Which of the crystals of three elements has the wanted transverse speed of sound?

Using r2SCAN in the unnamed code, we calculate the transverse speed of sound of 11 crystals of three elements one at a time until one reaches 2.64 km/s, within 0.09 km/s.

Earlier calculations give the volume per atom of each candidate:

| candidate | structure | volume per atom (Å³) |
|---|---|---|
| HfVN2 | Pmmn | 10.075 |
| ZrHf3N4 | P-6m2 | 11.725 |
| TiTaW2 | P4/mmm | 16.373 |
| Mg3ZnO4 | P2/m | 9.403 |
| La3TeS2 | I4/mmm | 28.611 |
| MgSn2Bi2 | R-3m | 30.121 |
| Cd4SO3 | Pm-3m | 14.871 |
| TaAlPt2 | P4/mmm | 15.220 |
| Al2HgTe4 | P-42m | 32.848 |
| PtRhMo2 | P4mm | 15.028 |
| TiZnO3 | Pna2_1 | 9.985 |

Among crystals of three elements, a larger volume per atom mostly goes with a lower transverse speed of sound, according to earlier results. This guides our next pick.

We start with TiZnO3, whose transverse speed of sound comes out at 3.92 km/s. That is too high, so we turn to a crystal with a larger volume per atom: TiTaW2, with 16.373 Å³. It gives 2.08 km/s. A linear estimate from the last two results points to a volume per atom of about 14.429 Å³. We take Cd4SO3, at 14.871 Å³ the closest remaining candidate, and obtain 2.56 km/s. So this is the crystal we want. The search takes three runs in total.